## The band gap of SiC (wurtzite) as a function of the biaxial strain in the (10-10) plane

For SiC (wurtzite), we look for the biaxial strain in the (10-10) plane that brings the band gap to 1.784 eV, allowing a tolerance of 0.020 eV. Each run is a PBEsol calculation in ABINIT. We are restricted here to a fixed set of settings, namely 0, +1.5, +3 and +4.5 %.

At 0 %, the first calculation yields 2.118 eV.

Too high at the first, end-of-range setting. That leaves settings on one side only. The next, +3 %, gives 1.931 eV.

By a linear estimate through the last two runs, the target lies near +5.4 %. The run at +4.5 %, the nearest available setting, gives 1.786 eV.

With this, the target of 1.784 eV is met within the tolerance, and we stop.